## Search over strain along [110] under uniaxial stress for a set density in LaAlO3 (cubic perovskite)

This entry looks for the strain along [110] under uniaxial stress at which LaAlO3 (cubic perovskite) has a density of 6.56 g/cm³, within 0.01 g/cm³. The runs use PBE+D4 in VASP. Only -3, -1.5, 0, +1.5 and +3 % can be used as settings.

The search starts at −1.5 %. The result there is 6.61 g/cm³. A value that is too high calls for a change of setting. It is known that stretching a crystal usually lowers its density. This points to 0 %. With 0 %, the value is 6.56 g/cm³. The result meets the target within the tolerance. No further runs are needed.